I ran PBE+D3 in SIESTA to find the share of B replaced by Al at which BN (single layer) reaches an ionisation energy of 5.479 eV. The tolerance was 0.020 eV. The runs are limited to 0, 25, 50, 75 and 100 %.

The first run, at 50 %, gives 5.577 eV.

This is too high. I needed a second point to see the direction. At 75 % I get 5.489 eV. This one is within the tolerance. The search is finished.